The task is to find which of 8 crystals of two elements has a mean nearest-neighbour distance of 2.56 Å, within 0.03 Å. For this, the mean nearest-neighbour distance of one candidate after another is calculated with LAK, using VASP 6.6.1. For all candidates, the mean atomic mass is known in advance. It is given in the table below.

| candidate | mean atomic mass (u) |
|---|---|
| CdSe (wurtzite) | 96 |
| PbO2 (rutile) | 80 |
| RuO2 (rutile) | 44 |
| Si3Ge5 (Cm) | 56 |
| AlP (NiAs type) | 29 |
| GaN (zinc blende) | 42 |
| PdSb (P6_3/mmc) | 114 |
| Ga2Pd (antifluorite) | 82 |

In earlier results for crystals of two elements, crystals with a higher mean atomic mass mostly showed a larger mean nearest-neighbour distance. Candidates are therefore picked with this trend in mind.

A value of 1.96 Å is obtained for RuO2, the first candidate. The result lies below the target. For this reason CdSe is taken next, as its mean atomic mass is higher (96 u). A value of 2.70 Å is obtained. By a linear estimate through the last two points, a mean atomic mass of about 86 u would be needed. Of the candidates not yet calculated, Ga2Pd comes nearest, at 82 u, and its result is 2.62 Å. If a straight line is drawn through the last two results, the target is expected at a mean atomic mass of about 72 u. The closest candidate left is PbO2 (80 u), for which 2.19 Å is obtained. The search ends without a match. From the results obtained so far and the rule used to guide the search, the wanted crystal is expected to have a mean atomic mass between 80 u and 82 u, but none of the untried candidates falls in that range. The closest result, 2.62 Å, was obtained for Ga2Pd.